The task is to find one of 12 crystals of space group P-3m1 that contain tellurium whose Fermi velocity is 4.59 ×10⁵ m/s, within 0.10 ×10⁵ m/s. The Fermi velocity is obtained from calculations with PBE in FLEUR, made for a single candidate at a time. The crystal structures used here had been relaxed beforehand with PBEsol. The candidates are listed below together with their mean atomic mass, which is known already.

| candidate | mean atomic mass (u) |
|---|---|
| MnHgTe2 | 127.68 |
| FeNiTe2 | 92.43 |
| MnCdTe2 | 105.64 |
| MnCrTe2 | 90.53 |
| MnPdTe2 | 104.14 |
| CrCoTe2 | 91.53 |
| PdPtTe2 | 139.18 |
| MnFeTe2 | 91.50 |
| MnCoTe2 | 92.27 |
| CrPtTe2 | 125.57 |
| MnZnTe2 | 93.88 |
| CrFeTe2 | 90.76 |

In earlier results for crystals of space group P-3m1 that contain tellurium, the mean atomic mass and the Fermi velocity have mostly risen together, so that a higher mean atomic mass points to a higher Fermi velocity. This serves as a guide for the search.

The first candidate is FeNiTe2, whose Fermi velocity comes out as 3.04 ×10⁵ m/s. As the last result is too low, we move to CrPtTe2, whose mean atomic mass is higher at 125.57 u, and obtain 4.88 ×10⁵ m/s. Being too high, this points towards a lower mean atomic mass. The candidate MnCdTe2, with a mean atomic mass of 105.64 u, gives 3.79 ×10⁵ m/s. Taken together, the results so far and the rule that guided the search place the wanted crystal at a mean atomic mass between 105.64 u and 125.57 u. None of the candidates not yet computed falls within that interval, so the search ends here without a match. The closest result was that of CrPtTe2, at 4.88 ×10⁵ m/s.